# Crystals of space group P4/mmm and their elastic constants C13: finding a match

The goal is an elastic constant C13 of 144 GPa, with a tolerance of 5 GPa, among 9 crystals of space group P4/mmm. We work through them one by one with PBEsol calculations in Quantum ESPRESSO 7.5. So before starting, here is the formation energy of each candidate, as found in earlier calculations.

```json
[
  {"candidate": "TaCo2Ru", "formation energy (eV/atom)": -0.2124},
  {"candidate": "Sc3InN4", "formation energy (eV/atom)": -1.5114},
  {"candidate": "Mg3ZnO4", "formation energy (eV/atom)": -2.4332},
  {"candidate": "Ba2SbF", "formation energy (eV/atom)": -2.0620},
  {"candidate": "Ti2CuRu", "formation energy (eV/atom)": -0.3959},
  {"candidate": "TiAl2Pt", "formation energy (eV/atom)": -0.7090},
  {"candidate": "Ca2ZrTiO6", "formation energy (eV/atom)": -3.1876},
  {"candidate": "MgZr2IN3", "formation energy (eV/atom)": -1.3781},
  {"candidate": "TiTaC2", "formation energy (eV/atom)": -0.8659}
]
```

Among crystals of space group P4/mmm, a higher formation energy has mostly gone with a higher elastic constant C13 in earlier results, so we can use the formation energy as a guide.

For the first run we take MgZr2IN3 and get 30 GPa.

The value is below the target, so we move to TaCo2Ru, with its higher formation energy of −0.2124 eV/atom. It gives 206 GPa.

Using a straight line through the two latest results, we'd want a formation energy of about −0.6230 eV/atom. Among those left, TiAl2Pt is nearest at −0.7090 eV/atom, and its result is 135 GPa.

We're under the target, so the next candidate should have a higher formation energy. Ti2CuRu has −0.3959 eV/atom, and it comes out at 145 GPa.

Since the result is within the tolerance of the target value, this is the crystal we wanted.